I am searching 13 films with (11-20) faces for a surface energy of 0.424 J/m², within 0.100 J/m², calculating one candidate at a time with PET-OMat-S in UPET. Listing the mean nearest-neighbour distance of each candidate, taken from calculations done before:

```
candidate	crystal structure	film	mean nearest-neighbour distance (Å)
HfTaN2(11-20)	P-6m2	7.6 Å	2.12
TiWC2(11-20)	R-3m	4.6 Å	2.10
Y3In2N5(11-20)	R-3m	3.4 Å	2.15
CoNiSi3Ge(11-20)	R3m	5.8 Å	2.33
MgNiO2(11-20)	R-3m	7.4 Å	2.05
NbSiC2(11-20)	R3m	6.4 Å	1.90
GaInSb2(11-20)	R3m	6.8 Å	2.73
Al3Co(11-20)	R-3m	7.0 Å	2.49
TiWPC(11-20)	R3m	7.8 Å	2.18
TaW2C3(11-20)	P-6m2	4.4 Å	2.09
AlGa2InSb4(11-20)	R3m	11.0 Å	2.71
ZrS(11-20)	WC type	5.2 Å	2.57
Pb2TeS(11-20)	R-3m	8.9 Å	2.85
```

For films with (11-20) faces, earlier results suggest that when the mean nearest-neighbour distance is larger, the surface energy is mostly lower. That guides my next pick.

I started with Y3In2N5(11-20) and got 1.371 J/m². Above target. Next candidate: Al3Co(11-20), mean nearest-neighbour distance 2.49 Å, which is larger. It gives 1.351 J/m². The result is above the target, so I picked GaInSb2(11-20), with a larger mean nearest-neighbour distance of 2.73 Å. Result: 0.381 J/m². Close enough to 0.424 J/m². This is the one.